## Band gap among crystals that contain oxygen

We looked for a crystal among 9 crystals that contain oxygen whose band gap is 3.7 eV, with a tolerance of 0.2 eV. Each candidate was calculated in turn with revTPSS in VASP. From earlier calculations we already know the formation energy for every candidate. These values are shown here:

| candidate | structure | formation energy (eV/atom) |
|---|---|---|
| HfSiO4 | I4_1/amd | -3.234 |
| Na2SnPbO4 | P-6m2 | -1.362 |
| Ag3SbO4 | P-43n | -0.470 |
| Zr2SiGeO8 | Imm2 | -2.667 |
| SrO | rock salt | -2.771 |
| Mg2ZrTiO6 | P4/mmm | -2.501 |
| MgO | rock salt | -2.799 |
| Ba3PbO | Pm-3m | -1.445 |
| TiGe2O6 | C222 | -2.048 |

Earlier results for crystals that contain oxygen show that those with a higher formation energy mostly have a smaller band gap. We used this to guide which candidate to try. We started with Zr2SiGeO8, which gives 2.3 eV. This is too low, so next we tried a crystal with a lower formation energy: HfSiO4, whose formation energy is -3.234 eV/atom. It gives 5.5 eV. From a straight line through the last two results, the target lies at a formation energy of about -2.915 eV/atom. The nearest candidate left is MgO, with -2.799 eV/atom, giving 4.7 eV. This is too high, so next we tried a crystal with a higher formation energy: SrO, whose formation energy is -2.771 eV/atom. It gives 3.3 eV. We made four runs in total and did not find the crystal we were after. From what we have seen so far, and following the rule that guided the search, its formation energy should be somewhere between -2.799 eV/atom and -2.771 eV/atom. Unfortunately, no candidate we have not tried yet lies between those two values. The best we managed was 3.3 eV, for SrO.